### Finding the pressure that gives MoSiC2 (P-4m2) the wanted maximum zone-centre phonon frequency without LO shift

At which pressure does the maximum zone-centre phonon frequency without LO shift of MoSiC2 (P-4m2) reach 745.4 cm⁻¹, within 1.0 cm⁻¹? We answer this with PBEsol calculations in VASP. The workflow accepts only 0, 2.5, 5 and 7.5 GPa as settings, so the answer has to come from this list.

At 2.5 GPa, the first calculation yields 729.5 cm⁻¹. Since the value is too low and one point gives no direction, we add a run at 7.5 GPa, which yields 745.7 cm⁻¹. The result falls within the tolerance, and we stop after two runs. Interpolating between the runs, exactly 745.4 cm⁻¹ lies at about 7.41 GPa.